Finding the biaxial strain in the (100) plane that gives CoPtRuSi6 (Imm2) a chosen density

Which biaxial strain in the (100) plane gives CoPtRuSi6 (Imm2) a density of 6.811 g/cm³, within 0.008 g/cm³? To find out, we calculate the density with PBEsol in SIESTA at several settings. The choice is restricted to -0.75, 0, +0.75 and +1.5 %, since these are the only settings at which a run can be made.

At 0 %, the starting point, the result is 6.760 g/cm³. So far the value is too low. Physics gives a clear hint here: stretching a crystal usually lowers its density. Following that hint, we move to −0.75 % and obtain 6.814 g/cm³. The search is finished, since this value is close enough to 6.811 g/cm³. It took two runs. An exact value of 6.811 g/cm³ would lie, by interpolation, at about −0.708 %.